This report covers a search for the biaxial strain in the (0001) plane that gives Si3GeO8 (P3) a strain normal to the plane of −0.266 % within 0.060 %, based on PBEsol calculations in VASP 6.6.1. Only -2.4, -1.2, +1.2 and +2.4 % are available as settings for the runs.

The initial calculation is made at −2.4 % and returns 0.617 %. Status: the value is too high. It is known that a crystal that is stretched in a plane usually gets thinner across it. Setting −1.2 % lies on the side this indicates, and its result is 0.300 %. By a linear estimate the target lies at about +0.9 %. The nearest setting, +1.2 %, is run next and gives −0.284 %. The search ends here, since the result is close enough to the target. Total: three runs.